## Searching crystals of four elements for a given mean nearest-neighbour distance

Which crystal, of 10 crystals of four elements, reaches a mean nearest-neighbour distance of 2.438 Å, within 0.030 Å? Candidates are calculated singly with PET-OMat-S in UPET. Candidates with their known mean atomic mass:

```
candidate          mean atomic mass (u)
Ta2CoNiSi2 (R3m)                   89.3
NaLi2AgCl4 (R3m)                   35.8
AlGaIn3P5 (Cm)                     59.6
Ga3InAs2N2 (P3m1)                  62.7
Hg2Pb4SeS5 (P3m1)                 122.4
LiZr4AlC2 (P-6m2)                  52.9
TaVP2O10 (Cm)                      32.4
NbWMoC3 (P3m1)                     68.1
Mg2ZnCoF8 (P-1)                    27.1
Ge4Te2SeS (Pmm2)                   82.1
```

For crystals of four elements, earlier results link a higher mean atomic mass to a larger mean nearest-neighbour distance in most cases, which helps pick the next candidate.

Starting with Ge4Te2SeS gives 2.704 Å. The result exceeds the target, so a crystal with a lower mean atomic mass follows. AlGaIn3P5, with 59.6 u, gives 2.443 Å. A match. Search finished after two runs.